The question is which biaxial strain in the (001) plane brings the band gap of SrSe (rock salt) to 4.17 eV, within 0.01 eV. Calculations with PBE0 in PySCF answer it. All crystal structures come from an earlier relaxation with PBEsol. Runs are possible only at 0, +1, +2 and +3 %.

The first run, at +2 %, gives 4.20 eV.

The value exceeds the target. One run cannot show which way to go. A second run at +3 % gives 4.24 eV.

Fitting a straight line to the last two points puts the target at about +1.2 %. The run at +1 %, the nearest option, gives 4.17 eV.

This matches the target within the tolerance. The search ends here.